### Setting the strain along [11-20] under uniaxial stress to reach a wanted volume per atom for Ga4TeSe3 (P3m1)

Let us find the strain along [11-20] under uniaxial stress at which Ga4TeSe3 (P3m1) reaches a volume per atom of 26.47 Å³, to within 0.02 Å³. We try settings one at a time, calculating each with SevenNet at the SevenNet-l3i5+D3(BJ) level. For this exercise, a calculation can be done at -2.4, -1.2, 0, +1.2 and +2.4 %, but not in between or beyond these values.

As a starting point we take 0 %, which gives 26.25 Å³. The value so far is too low. Since stretching a crystal usually gives it more volume, the next setting should be +1.2 %. It gives 26.36 Å³. From the last two results, a straight line suggests about +2.4 %. So we try +2.4 %, the nearest available setting. The result is 26.46 Å³. We are within the tolerance now, and the search stops.